We want the biaxial strain in the (001) plane that brings the density of SnPbO2 (P4mm) to 7.959 g/cm³, give or take 0.010 g/cm³. Calculations with r2SCAN+rVV10, run in VASP 6.6.1, are used to find it. For reference, the available settings are 0, +1.2, +2.4 and +3.6 %, and no others.

A first calculation at +1.2 % comes out at 8.098 g/cm³. Current result too high. Physically, stretching a crystal usually lowers its density. That points towards +3.6 %, which returns 7.959 g/cm³. This meets the target of 7.959 g/cm³ to within the tolerance, and the search ends.